Calculations with r2SCAN in the unnamed code are used to determine the share of In replaced by Y at which In2O3 (Pbcn) has a lattice parameter b of 5.562 Å, to within 0.010 Å. Calculations are available only at the following settings: 0, 25, 62.5, 75 and 100 %.

At 75 %, the initial run returns 5.681 Å.

This is too high, and a single run does not show which way to go, so a second run is made at 62.5 %. It gives 5.626 Å.

The value approached the target but did not reach it. Moving on to 0 %, the result is 5.516 Å.

The last two runs, joined by a straight line, point to roughly 26 %. At 25 %, the closest setting available, the value is 5.559 Å.

That result is close enough to the target, so no further runs are needed. In total the search took four runs.